The question is which of 8 crystals that contain tantalum reaches a density of 4.59 g/cm³ within 0.10 g/cm³. Calculations with LDA+U in SIESTA address one candidate at a time.

For each candidate the mean atomic mass is known in advance:

| candidate | structure | mean atomic mass (u) |
|---|---|---|
| Ta3VN4O4 | Cm | 59.5 |
| Ta3SbN4O4 | Cm | 65.4 |
| MgTaVO6 | Cm | 39.1 |
| Ta3BiN4O4 | Cm | 72.7 |
| Ta3NbN4O4 | Cm | 63.0 |
| TaVO5 | I4mm | 44.6 |
| TaSbO5 | I4mm | 54.7 |
| TaNbO5 | I4mm | 50.6 |

Guide for the choice: in earlier results on crystals that contain tantalum, those with a higher mean atomic mass mostly had a higher density.

First candidate: TaVO5. Its density is 4.47 g/cm³.

The value is too low. TaNbO5, with a higher mean atomic mass of 50.6 u, comes next and gives 4.56 g/cm³.

This crystal matches the target of 4.59 g/cm³. The search ends after two runs.